**Which of the crystals that contain boron has the wanted maximum atomic spin moment?**

The question here is which of 13 crystals that contain boron reaches a maximum atomic spin moment of 3.33 μB, give or take 0.06 μB. We calculated the maximum atomic spin moment one candidate at a time, using LDA in VASP. We did not relax the structures in this step. They had already been relaxed with PBEsol.

We start from the densities of states near the Fermi level of the candidates, which were calculated before:

```
candidate  structure  DOS within 0.2 eV of the Fermi level (states/eV per atom)
MnMoB8          P2/m                                                       0.21
LuFeBC          P4mm                                                       0.69
MnNiB2P2          Pm                                                       0.52
FeNiB           Fmmm                                                       1.02
CrNiB8          C2/m                                                       0.45
FeBO3           R-3c                                                       0.92
MnB             Pnma                                                       0.80
MnWB8           P2/m                                                       0.20
VBO3            R-3c                                                       0.45
MnCrB8          C2/m                                                       0.22
MnFeB8          P2/m                                                       0.21
ScFeBC          P4mm                                                       0.67
MnCrB8          P2/m                                                       0.28
```

Earlier results for crystals that contain boron show that those with a higher density of states near the Fermi level mostly have a larger maximum atomic spin moment. We used this to guide which candidate to try.

For VBO3, our first candidate, we get a maximum atomic spin moment of 1.88 μB. That falls short of the target. Moving to a higher density of states near the Fermi level, we tried FeBO3 at 0.92 states/eV per atom, which gives 3.31 μB. This matches 3.33 μB within the tolerance, so the search is over.